# Finding the thickness of a film with (110) faces at which BN (zinc blende) reaches a target ionisation energy

Which thickness of a film with (110) faces gives BN (zinc blende) an ionisation energy of 7.51 eV, to within 0.01 eV? This is determined by calculations with HSE06@PBE in GPAW 26.7.0. The crystal structures had been relaxed beforehand with PBE. Only the settings 5.1, 7.7, 10.3 and 12.8 Å are available for runs.

Run 1, at 12.8 Å: 7.59 eV. The value from the first run, taken at a range limit, exceeds the target. The search continues on the one open side with 7.7 Å, which gives 7.51 eV. This matches the target within tolerance. Two runs in total.